This part searches for a value of the thickness of a film with (11-20) faces that brings the mean nearest-neighbour distance of MoP (WC type) to 2.4021 Å. Results within 0.0009 Å count as a match. The method is r2SCAN, and the program is the unnamed code. We were limited to runs at 6.4, 8, 9.6 and 11.2 Å.

The first calculation is at 9.6 Å. The result is 2.4166 Å. The result is above the target. With only one run, the direction is not yet known. A second run at 6.4 Å gives 2.4017 Å. This result is within the tolerance of the target. The search ends here.